Finding a target change in volume per atom among point defects in crystals that contain hafnium

Which of 15 point defects in crystals that contain hafnium has a change in volume per atom of -2.03 %, within 0.10 %? The change in volume per atom is calculated with PBE+D3(BJ) in VASP, one candidate at a time. Earlier calculations give the distance to the site's neighbours of each candidate:

```
candidate,crystal structure,defect,mean distance to neighbours (Å)
HfSnS4,C2/m,16.7% Al,2.453
Hf3SeS5,P3m1,"Nb-doped, cell of 36 atoms",2.502
HfPtTeSe3,P3m1,"Ti-doped, cell of 24 atoms",2.619
ZrHfSeS3,P3m1,"As-doped, cell of 36 atoms",2.685
HfO2,CdI2 type,"F-doped, cell of 27 atoms",2.274
HfTe2,CdI2 type,"Bi-doped, −2% biaxial strain in the (0001) plane, cell of 27 atoms",2.985
ZrHfSe2S2,P3m1,"Sb-doped, cell of 24 atoms",2.946
HfMoSe4,P-3m1,12.5% Sb,3.068
HfSn2SeS5,P3m1,"Br-doped, cell of 36 atoms",2.860
ZrHf2TeSe5,P3m1,"Bi-doped, cell of 36 atoms",3.072
ZrHfSe4,P-3m1,"As-doped, cell of 24 atoms",2.655
HfSnSe2S2,P3m1,"Bi-doped, cell of 24 atoms",2.764
ZrHfTi2S8,P2/m,12.5% Cl,2.611
ZrHfTe3Se,P3m1,"As-doped, cell of 36 atoms",2.627
HfSn4S10,P-3m1,3.33% Sb,2.922
```

For point defects in crystals that contain hafnium, a larger distance to the site's neighbours has mostly gone with a larger change in volume per atom in earlier results. The choice is guided by that. With HfSn4S10 with 3.33% Sb as the starting point, the result is 1.00 %. Above target, so the search moves to a smaller distance to the site's neighbours: F-doped HfO2 at 2.274 Å gives -2.01 %. The search ends here, after two runs: this crystal meets the target, -2.03 %.